Searching crystals of space group Cm for a target longitudinal speed of sound

Here 8 crystals of space group Cm are searched for a longitudinal speed of sound of 5.67 km/s, within 0.06 km/s, with one candidate at a time calculated by MACE-MPA-0 in MACE 0.3.16. Earlier calculations provide the mean nearest-neighbour distance for every candidate, as collected in the following table.

```
candidate,mean nearest-neighbour distance (Å)
MgGeO3,1.85
Al4Ga2As5P,2.45
Y2SiSnO7,1.86
Y2HfTiO7,1.96
AlGa3In2As3P3,2.45
Al2GaIn2P5,2.42
AlGaInSb2As,2.60
ZrSiN2O,1.79
```

For crystals of space group Cm, earlier results indicate that the longitudinal speed of sound is mostly lower where the mean nearest-neighbour distance is larger. The search uses this as a guide.

The search starts with Al2GaIn2P5, which gives 6.03 km/s. Since the result is too high, the next candidate has a larger mean nearest-neighbour distance. This is AlGaInSb2As, at 2.60 Å, and it gives 4.09 km/s. Next, because the value is too low, comes Al4Ga2As5P, whose mean nearest-neighbour distance of 2.45 Å is smaller. Its result is 5.68 km/s. The crystal thus meets the target within the tolerance, and the search ended.